A target volume per atom among crystals that contain aluminium

Calculations with PW91 in GPAW 26.7.0 are made, candidate by candidate, to find which of 10 crystals that contain aluminium reaches a volume per atom of 14.818 Å³ within 0.500 Å³.

Values of mean atomic mass, already known, are tabulated for the candidates below.

\begin{tabular}{lrr}
\hline
candidate & structure & mean atomic mass (u) \\
\hline
Al2SbP & Pmn2\_1 & 51.7 \\
Al4As3P & Amm2 & 45.5 \\
AlGaCu2O4 & P-3m1 & 36.0 \\
VAl3 & I4/mmm & 33.0 \\
AlAs & zinc blende & 51.0 \\
AlCuS2 & I-42d & 38.7 \\
AlGa3P4 & Amm2 & 45.0 \\
AlGaSbP & R3m & 62.4 \\
AlF3 & ReO3 type & 21.0 \\
YScAlN3 & P3m1 & 33.8 \\
\hline
\end{tabular}

For crystals that contain aluminium, earlier results indicate that the volume per atom is mostly larger where the mean atomic mass is higher. Candidates are chosen accordingly.

1. Calculation of the first candidate, AlAs, yields 23.497 Å³.
2. As the last value lies above the target, VAl3, with a lower mean atomic mass of 33.0 u, follows. It yields 14.803 Å³.

This crystal is therefore the one sought, and the search ends after two runs.